The aim is to find the biaxial strain in the (001) plane that gives NbP (I4_1md) a strain normal to the plane of 2.190 %, to within 0.200 %. Runs with PBEsol in Quantum ESPRESSO 7.5 settle the question. Runs are available only at the following settings: -2, -1, +1 and +2 %.

The first run, at +1 %, gives -0.821 %.

At this point the value is too low. We know that a crystal that is stretched in a plane usually gets thinner across it. Following that, the next choice is -2 %, and the result is 2.134 %. This is close enough to 2.190 %, so no further runs are needed.